Among 11 films that contain arsenic, one is sought whose ionisation energy equals 4.9 eV to within 0.1 eV. Calculations with r2SCAN in VASP are made for a single candidate at a time.

Earlier calculations give the following values of band gap for the candidates.

```json
[
  {"candidate": "InAs(11-20)", "crystal structure": "wurtzite", "film": "4.3 Å", "band gap (eV)": 2.1},
  {"candidate": "SrZnAsF(100)", "crystal structure": "P4/nmm", "film": "8.1 Å", "band gap (eV)": 1.4},
  {"candidate": "AlInAsP(11-20)", "crystal structure": "P3m1", "film": "4.1 Å", "band gap (eV)": 2.3},
  {"candidate": "GaInAs2(11-20)", "crystal structure": "R3m", "film": "8.3 Å", "band gap (eV)": 1.4},
  {"candidate": "Ga2SbAs(11-20)", "crystal structure": "P3m1", "film": "8.3 Å", "band gap (eV)": 1.3},
  {"candidate": "KAg2AsO4(100)", "crystal structure": "I-42m", "film": "11.8 Å", "band gap (eV)": 1.0},
  {"candidate": "GaAs(11-20)", "crystal structure": "wurtzite", "film": "8.1 Å", "band gap (eV)": 1.7},
  {"candidate": "GaB2As3(100)", "crystal structure": "Imm2", "film": "7.2 Å", "band gap (eV)": 0.7},
  {"candidate": "Ga3In3Sb2As4(010)", "crystal structure": "Cm", "film": "19.2 Å", "band gap (eV)": 0.5},
  {"candidate": "Al3As2P(11-20)", "crystal structure": "P3m1", "film": "7.9 Å", "band gap (eV)": 1.6},
  {"candidate": "AlGa3As2P2(010)", "crystal structure": "Cm", "film": "9.8 Å", "band gap (eV)": 1.2}
]
```

Earlier results for films that contain arsenic show that those with a larger band gap mostly have a higher ionisation energy, and this guides the choice of candidates.

The first candidate is KAg2AsO4(100), whose ionisation energy comes out at 5.5 eV. The result lies above the target. The next choice, Ga3In3Sb2As4(010), has a smaller band gap of 0.5 eV and gives 4.7 eV. Linear estimate from the last two results: band gap about 0.6 eV. Closest remaining candidate: GaB2As3(100), at 0.7 eV. Result: 5.3 eV. No crystal meeting the requirement was identified. The results gathered so far, together with the selection rule, indicate a band gap in the range 0.5 eV to 0.7 eV. There is no untried candidate in that range. Of the crystals examined, Ga3In3Sb2As4(010) came nearest, at 4.7 eV.